The aim is to find the biaxial strain in the (0001) plane at which Al3Ga5Se8 (P3m1) has a band gap of 1.05 eV, within 0.02 eV. The band gap is calculated with PBE+D3(BJ) in SIESTA 5.4.2. All calculations start from structures relaxed with r2SCAN+D3(BJ). The available settings are limited to -2, -1, 0, +1 and +2 %.

The search begins at 0 %, with a result of 1.13 eV. The result is too high. With only one point the direction is unknown, so the next run is at -1 %, giving 1.20 eV.

A straight line through the two latest runs meets the target at roughly +1.1 %. The next run is therefore at +1 %, the nearest available setting, giving 1.05 eV. This meets the target of 1.05 eV within the tolerance, and no further runs are needed.